Using HSE06@PBE in GPAW, we calculate the minimum direct gap of 14 crystals of space group C2/m that contain oxygen one at a time until we find one that reaches 5.110 eV within 0.100 eV. All crystal structures had first been relaxed with PBE, and the calculations were then carried out on those structures. The mean atomic mass of each candidate is known beforehand and is listed below.

```
candidate   mean atomic mass (u)
LiPbIO                      89.3
Sr2ZrSnO6                   48.1
ZrSiSn2O8                   40.4
Sr2ZrPbO6                   57.0
Hf3SiO8                     57.6
GaBiO3                      65.3
Ta2Zn2O7                    55.0
MgZnO2                      30.4
Al2Ga2SiO8                  26.9
Lu4PClO4                    83.0
Hf3SnO8                     65.2
Ge3SnO8                     38.7
Hf3GeO8                     61.3
NaLi3C2O6                   13.7
```

Within crystals of space group C2/m that contain oxygen, earlier results show that a smaller minimum direct gap is mostly found together with a higher mean atomic mass, and we let this guide the choice. The search opens with ZrSiSn2O8, whose calculated minimum direct gap is 3.922 eV. As the last result is too low, we pick Al2Ga2SiO8, whose mean atomic mass of 26.9 u is lower, and find 5.078 eV. The result lies close enough to the target of 5.110 eV, and this crystal is therefore the one sought.